**Finding the share of Zn replaced by Ag at which LaZn (CsCl type) reaches the wanted density**

We want to know at which share of Zn replaced by Ag the density of LaZn (CsCl type) comes to 7.38 g/cm³, give or take 0.05 g/cm³. The calculations were done with r2SCAN in VASP 6.6.1. Keep in mind that we can run it at 0, 33.3, 66.7 and 100 %, and at no other setting.

I started at 33.3 %, which gave 6.72 g/cm³. That is too low, and from one run alone it isn't clear which way to go, so the second run was at 66.7 %. It gave 7.04 g/cm³. The direction was right, but the step was too small. The next run, at 100 %, gave 7.38 g/cm³. This result is close enough to 7.38 g/cm³, so no further runs are needed. The search took three runs in total.

The table below lists every run from the steps above, in the order they were done.

| share replaced (%) | density (g/cm³) |
|---|---|
| 33.3 | 6.72 |
| 66.7 | 7.04 |
| 100 | 7.38 |